The task is to find, among 13 crystals that contain indium, a crystal whose formation energy is −0.44 eV/atom within 0.03 eV/atom. Calculations with PET-MAD-S 1.6 in UPET treat one candidate after another.

Known from earlier work, the mean nearest-neighbour distance of each candidate is shown below.

```
candidate      structure  mean nearest-neighbour distance (Å)
Al4In2As5N          P3m1                                2.350
InAuPd2            P-3m1                                2.757
In3AuP4             Pmmm                                2.733
In4Sb3As           I-42m                                2.917
TiInN2            P4/nmm                                2.125
Ga4InAs4N            R3m                                2.317
Al2In8SbAs3P6         Pm                                2.538
In8CuAg3            C222                                2.859
GaIn4As5             I-4                                2.552
Ga3In2Sb4P           R3m                                2.612
ScAl2InN4           Imma                                2.110
YIn5N6              P31m                                2.171
In4BiSbP2             Pm                                2.663
```

Within crystals that contain indium, earlier results link a larger mean nearest-neighbour distance to a higher formation energy in most cases. This points the search to the next candidate.

The first candidate is TiInN2, with a formation energy of −0.82 eV/atom. Since the value falls short of the target, Al4In2As5N follows, with a larger mean nearest-neighbour distance of 2.350 Å. It yields −0.46 eV/atom. This result lies within the tolerance, which identifies the crystal being searched for.